Sought is the one among 12 crystals of space group R-3m whose density equals 3.2 g/cm³ within 0.3 g/cm³. Each candidate is calculated in turn with PBE+D3(BJ) using VASP.

The mean atomic mass, already known, is listed for each candidate below.

| candidate | mean atomic mass (u) |
|---|---|
| S | 32.1 |
| Ag2ClF | 67.5 |
| Bi2Te3 | 160.2 |
| Li | 6.9 |
| B | 10.8 |
| PtC2 | 73.0 |
| WSe2 | 113.9 |
| MnCl2 | 41.9 |
| InSe | 96.9 |
| WS2 | 82.7 |
| Bi2Se3 | 131.0 |
| Nb | 92.9 |

Among crystals of space group R-3m, a higher mean atomic mass has mostly gone with a higher density in earlier results, and the search uses this as a guide.

The search begins with Nb, which gives 8.7 g/cm³.

This is too high, so a crystal with a lower mean atomic mass comes next: B, whose mean atomic mass is 10.8 u. It gives 2.5 g/cm³.

Next is S, with a mean atomic mass of 32.1 u, closest among the remaining candidates to the estimate of 20.1 u from a straight line through the last two results. It gives 3.3 g/cm³.

This is the crystal that was looked for, and the search ends here.